The aim here is to find the strain along [010] under uniaxial stress at which Zr2Hf3S10 (C2/m) has a density of 5.35 g/cm³, within 0.01 g/cm³, using PET-OMat-S+D3(BJ) calculations in UPET 0.3.1. Runs are possible at -1, 0, +1 and +2 % and at no other setting.

We start at 0 %, which gives 5.32 g/cm³.

At this point the result is too low. It is known that stretching a crystal usually lowers its density, so the search moves to -1 %, obtaining 5.35 g/cm³.

That is within the tolerance of the target value, and no further runs are needed.